### Target lattice parameter b for Ta2O5 (C2/c): a search over pressure

Question: what pressure gives Ta2O5 (C2/c) a lattice parameter b of 4.8286 Å, within 0.0050 Å? The runs below use PBEsol as implemented in the unnamed plane-wave code. I can run calculations only at the following settings: 0, 3, 6 and 9 GPa.

At 0 GPa, the result is 4.8685 Å. So far the result is too high. Because pressure usually shortens the lattice parameters, the next run used 3 GPa. It gives 4.8276 Å. That is within the tolerance, so the search ends here. By interpolation, the setting for exactly 4.8286 Å is about 2.93 GPa.